The question was at which thickness of a film with (0001) faces the minimum direct gap of SiO2 (P3_121) reaches 5.640 eV, within 0.010 eV. It was answered by calculations with HSE06+D3(BJ) in VASP 6.6.1. All structures used here had first been relaxed with PBEsol. Only 5.5, 9.1, 12.7 and 16.4 Å are available as settings for these runs.

The first run, at 5.5 Å, gave 5.381 eV. Since the first run already used an extreme setting and its value came out too low, the search could only continue in one direction. The next run was made at 9.1 Å, which gave 5.535 eV.

The step brought the value closer, but not close enough, so 16.4 Å was tried next, further in the same direction. It gave 5.647 eV. This agrees with the target of 5.640 eV within the tolerance. In total, three runs were made.